Using Quantum ESPRESSO with PBE, the static permittivity is calculated for one candidate at a time, to find which of 11 crystals that contain calcium has a value of 7.08, within 0.40. The band gap of each candidate is already known from earlier calculations and is listed in the table below.

```
candidate         structure  band gap (eV)
CaCO3                  Ama2          4.621
Ca3PI3                Pm-3m          1.342
Rb2CaMgF6             Fm-3m          6.767
CaCl2              fluorite          4.876
Ba3CaBr8              Pm-3m          3.866
CaMgF4                 Cmmm          6.733
CaCl2                rutile          5.328
RbCaF3     cubic perovskite          6.408
CaHClO               P6_3mc          5.282
Sr3CaF8               Pm-3m          6.752
CaMg2Sb2              P-3m1          0.813
```

For crystals that contain calcium, previous calculations suggest that a larger band gap usually goes together with a smaller value of the static permittivity. The search made use of this trend.

Ba3CaBr8 is calculated first, with a result of 11.75.

The result lies above the target, so CaCl2 (rutile) is tried next, as its band gap is larger (5.328 eV). It gives 7.15.

CaCl2 (rutile) meets the target with 7.15, after two runs.